### The strain along [001] under uniaxial stress at which NiSi2 (fluorite) reaches a given Fermi velocity

To find the strain along [001] under uniaxial stress at which NiSi2 (fluorite) has a Fermi velocity of 6.798 ×10⁵ m/s (within 0.007 ×10⁵ m/s), calculations were run with PBE using CP2K 2026.2. Calculations exist at 0, +1.2, +2.4 and +3.6 %. Settings in between were not run.

A first run is made at 0 %. It gives 6.847 ×10⁵ m/s. The first run used a setting at one end of the available range, and its value came out too high. Only settings on one side of it remain, so the next run uses +2.4 %. It gives 6.781 ×10⁵ m/s.

Since the results at 0 % and +2.4 % lie on either side of the target, a run is made at +1.2 % in between. The result is 6.814 ×10⁵ m/s. No setting meets the tolerance. The target of 6.798 ×10⁵ m/s lies between the results for +1.2 % and +2.4 %, which are neighbouring settings, but neither result is close enough. The closest is +1.2 %, with 6.814 ×10⁵ m/s. A straight line between the two results reaches 6.798 ×10⁵ m/s at about +1.8 %.